This part of the data set asks at which biaxial strain in the (001) plane the mean nearest-neighbour distance of LiFePO4 (Pnma) reaches 1.7169 Å, within 0.0005 Å. The answer comes from calculations with PET-OMat-S in UPET. The settings covered by the runs are -1, -0.5, 0, +0.5 and +1 %. No other settings can be checked with this data.

The search starts at -0.5 %, where the result is 1.7120 Å. Because stretching a crystal usually moves its atoms apart, a value that is too low tells us which side to search next. The next setting is +0.5 %, with a result of 1.7168 Å. The result is within the tolerance, so the search stops here.